PET-OMAD-S calculations in UPET 0.3.1 are used to identify, among 11 crystals that contain copper, a crystal whose longitudinal speed of sound equals 3.6 km/s within 0.1 km/s. One candidate is calculated at a time.

The mean atomic mass of each candidate, known beforehand, is listed below.

```json
[
  {"candidate": "Al4CuIr", "structure": "R-3m", "mean atomic mass (u)": 60.6},
  {"candidate": "Mg4Cu4Sn3Sb", "structure": "P-43m", "mean atomic mass (u)": 69.1},
  {"candidate": "Y3ScCu4", "structure": "Im-3m", "mean atomic mass (u)": 70.7},
  {"candidate": "Mg3Cu2Ag3", "structure": "C222", "mean atomic mass (u)": 65.5},
  {"candidate": "Mg4Cu4SnSb3", "structure": "P-43m", "mean atomic mass (u)": 69.6},
  {"candidate": "TiAlCu2", "structure": "Heusler", "mean atomic mass (u)": 50.5},
  {"candidate": "CuAg", "structure": "P4/mmm", "mean atomic mass (u)": 85.7},
  {"candidate": "LaCu", "structure": "CsCl type", "mean atomic mass (u)": 101.2},
  {"candidate": "GaIn2Cu3O6", "structure": "C2/m", "mean atomic mass (u)": 48.8},
  {"candidate": "Zn3Cu5Au4", "structure": "P321", "mean atomic mass (u)": 108.5},
  {"candidate": "CdCu2SnTeSe3", "structure": "Aem2", "mean atomic mass (u)": 90.3}
]
```

Candidates are selected on the basis that, for crystals that contain copper, earlier results mostly link a higher mean atomic mass with a lower longitudinal speed of sound.

A value of 4.5 km/s is obtained for Mg4Cu4Sn3Sb, the first candidate. As the result is too high, CuAg is calculated next, its mean atomic mass of 85.7 u being higher. It yields 4.3 km/s. The value exceeds the target, so a candidate with a higher mean atomic mass is chosen. For LaCu (101.2 u), 3.3 km/s is obtained. From a straight line through the two most recent results, a mean atomic mass of about 96.5 u is expected to meet the target. CdCu2SnTeSe3 (90.3 u) comes closest among those left and gives 3.7 km/s. With this value, the target of 3.6 km/s is reached, and this crystal was taken as the answer after four runs.